Pressure as a means of setting the change in volume per atom of PbTe (rock salt)

At which pressure does the change in volume per atom of PbTe (rock salt) come to -2.47 %, to within 0.20 %? Calculations with LDA in GPAW are used to answer this. Calculations are available only at the following settings: 0.5, 1, 1.5 and 2 GPa.

The initial setting is 0.5 GPa, and the corresponding result is -1.01 %. At the extreme setting used first, the value was too high. This leaves only the settings on one side to be tried. The run at 1.5 GPa gives -2.82 %. With the target enclosed by the runs at 0.5 GPa and 1.5 GPa, the following calculation is made at the intermediate setting 1 GPa, giving -1.94 %. No available setting meets the tolerance. The target of -2.47 % lies between the results for the neighbouring settings 1 GPa and 1.5 GPa, but neither is close enough. The closer of the two is 1.5 GPa, with -2.82 %. Linear interpolation between the two results reaches the target at about 1.30 GPa.